In this example, the question is which of 12 crystals of space group I-42m that contain phosphorus has a volume per atom of 21.289 Å³, within 0.400 Å³. We calculate the volume per atom for one candidate at a time, using LDA in GPAW.

Before starting, here is the mean atomic mass of each candidate, which is already known.

| candidate | mean atomic mass (u) |
|---|---|
| InB3P4 | 33.9 |
| Al4As3P | 45.5 |
| In4SbP3 | 84.2 |
| AlIn3P4 | 61.9 |
| Ga4As3P | 66.8 |
| NiSi3P4 | 33.4 |
| NaAg2PS4 | 49.7 |
| In4BiP3 | 95.1 |
| Ga3InP4 | 56.0 |
| AlGa3P4 | 45.0 |
| Al4AsP3 | 34.5 |
| Al3InP4 | 40.0 |

Earlier results for crystals of space group I-42m that contain phosphorus show that those with a higher mean atomic mass mostly have a larger volume per atom. We can use this to guide the choice.

As a first try, Al4As3P gives 21.778 Å³. Because the result is too high, we choose Al3InP4, whose mean atomic mass of 40.0 u is lower. Its result is 21.080 Å³. That value is close enough to the target of 21.289 Å³, and this crystal is the one the search was after. It took two runs.